It was to be determined at which pressure the lattice parameter a of Hg3SeS2 (P3m1) comes to 4.1575 Å within 0.0070 Å. Calculations were performed with VASP at the PBE level. Calculations can be performed only at the following settings: 0, 2, 4 and 6 GPa.

A first calculation was made at 0 GPa, yielding 4.3044 Å.

A value that is too high has been obtained up to this point. Since pressure usually shortens the lattice parameters, the setting 2 GPa is selected next, and the result is 4.2485 Å.

Drawing a straight line through the last two points yields about 5.3 GPa for the target. The next run was therefore performed at 6 GPa, giving 4.1620 Å.

The target of 4.1575 Å is thus met within the tolerance, and the search is ended after three runs.